## A search among crystals of three elements for a chosen formation energy

This search aimed to find, among 12 crystals of three elements, one whose formation energy came within 0.090 eV/atom of -1.900 eV/atom. Each candidate was calculated in turn with LDA using VASP. The volume per atom of each candidate was already known from earlier calculations and is listed below.

```
candidate	structure	volume per atom (Å³)
SiSnPb2	P3m1	32.695
ScAlN2	Pmmn	9.600
NaCd4P3	R-3m	21.359
Ga2CoRu	P4/mmm	12.143
ZrTaC2	P-3m1	11.634
Mg4Te3Se	P-43m	30.591
MnZnTe2	P-4m2	27.885
MoAsF	R3m	15.585
Al6NiRu	P-6m2	14.396
VCoSe4	Cmmm	18.134
SiGePb	Cm	26.718
SiS2O6	P2_1/c	11.708
```

Among crystals of three elements, earlier results had shown that a larger volume per atom was mostly accompanied by a higher formation energy. I used this to choose the next candidate.

1. The first candidate was Ga2CoRu, whose formation energy came out as -0.354 eV/atom.
2. The result was too high. A candidate with a smaller volume per atom was therefore chosen, ScAlN2 at 9.600 Å³, and it gave -1.887 eV/atom.

This crystal met the target within the tolerance, which concluded the search after two runs.